Which of 8 films with (100) faces has a work function of 6.8 eV, within 0.1 eV? The work function is calculated for one candidate at a time with LDA in the unnamed plane-wave code.

Earlier calculations provide the mean nearest-neighbour distance of every candidate. The table shows them.

```json
[
  {"candidate": "CuRhF8(100)", "crystal structure": "Imm2", "film": "6.2 Å", "mean nearest-neighbour distance (Å)": 1.788},
  {"candidate": "Al3GaIn2As6(100)", "crystal structure": "C2/m", "film": "6.8 Å", "mean nearest-neighbour distance (Å)": 2.538},
  {"candidate": "TiIrO4(100)", "crystal structure": "Cmmm", "film": "12.7 Å", "mean nearest-neighbour distance (Å)": 1.901},
  {"candidate": "Hf4CN2(100)", "crystal structure": "I4/mmm", "film": "11.2 Å", "mean nearest-neighbour distance (Å)": 2.190},
  {"candidate": "WMoSi4(100)", "crystal structure": "Cmmm", "film": "9.0 Å", "mean nearest-neighbour distance (Å)": 2.511},
  {"candidate": "MnO2(100)", "crystal structure": "Pnma", "film": "9.0 Å", "mean nearest-neighbour distance (Å)": 1.813},
  {"candidate": "Ir5Ru(100)", "crystal structure": "C2/m", "film": "4.4 Å", "mean nearest-neighbour distance (Å)": 2.591},
  {"candidate": "Bi2SeO2(100)", "crystal structure": "I4/mmm", "film": "5.8 Å", "mean nearest-neighbour distance (Å)": 2.369}
]
```

For films with (100) faces, earlier results link mean nearest-neighbour distance and work function. A larger mean nearest-neighbour distance usually comes with a smaller work function. The next candidate is chosen on this basis. The first calculation, for WMoSi4(100), gives 4.5 eV. That is too low. The next candidate has a smaller mean nearest-neighbour distance. It is Hf4CN2(100), at 2.190 Å, and it gives 3.2 eV. This is a step away from the target, contrary to the rule of thumb. The mean nearest-neighbour distance of Hf4CN2(100) did not predict it well. The search continues. As the result falls short of the target, the next candidate should have a smaller mean nearest-neighbour distance. MnO2(100), with 1.813 Å, gives 6.8 eV. This is the crystal sought. The search took three runs.